To find which of 12 films that contain nitrogen has an ionisation energy of 5.4 eV within 0.1 eV, we run HSE06@PBE calculations in GPAW 26.7.0, one candidate at a time. The crystal structures had been relaxed beforehand with PBE. The band gap of every candidate is already known from earlier calculations. The table below collects these values.

```
candidate,crystal structure,film,band gap (eV)
LiSiNO(100),Pca2_1,5.2 Å,4.745
TaNO(010),P2_1/c,7.6 Å,1.802
AlN(0001),–,"15 Å, Al at the surface",4.359
SiGeN2O(010),Cc,5.7 Å,3.283
YInN2(11-20),R-3m,6.9 Å,1.114
LiNO2(010),Imm2,12.9 Å,3.815
Al5GaN6(10-10),P31m,4.7 Å,3.109
YAl3N4(010),Cm,6.6 Å,3.112
GaInN2(100),Pmn2_1,6.8 Å,1.788
AlGa5N6(10-10),P31m,14.4 Å,3.195
ZnSiN2(010),Pna2_1,6.3 Å,3.667
InAlN2(100),Pna2_1,11.5 Å,1.982
```

Earlier results for films that contain nitrogen show that those with a larger band gap mostly have a higher ionisation energy, which helps guide the choice here.

Our first calculation, for TaNO(010), yields 4.1 eV.

The value falls short, so we move to YAl3N4(010), with a larger band gap of 3.112 eV, and obtain 5.2 eV.

From a linear estimate based on the last two results, the target lies at a band gap of about 3.350 eV. Among those left, SiGeN2O(010) is nearest (3.283 eV) and gives 7.2 eV.

The last result is too high, which points to a crystal with a smaller band gap. For AlGa5N6(10-10), with 3.195 eV, we get 6.8 eV.

Where does this leave the search? Judging by the results and the rule used to choose candidates, the wanted band gap lies between 3.112 eV and 3.195 eV. None of the remaining candidates sits in that window, so the search ends after four runs. The best we found was 5.2 eV for YAl3N4(010).